The task is to set the shear strain between [1-100] and [0001] so that the minimum direct gap of SiO2 (P3_221) is 6.880 eV, give or take 0.003 eV. We use r2SCAN calculations in the unnamed code. Only the following settings are possible for the runs: 0, +2.25, +4.5 and +6.75 %.

At 0 %, the first run gives 6.886 eV. The search started at one end of the range, and the result was too high. That leaves only the settings on one side. I chose +2.25 % for the next run. The result was 6.879 eV.

That is close enough to the target of 6.880 eV. The search stops here. Between the runs, interpolation gives about +1.93 % for exactly 6.880 eV.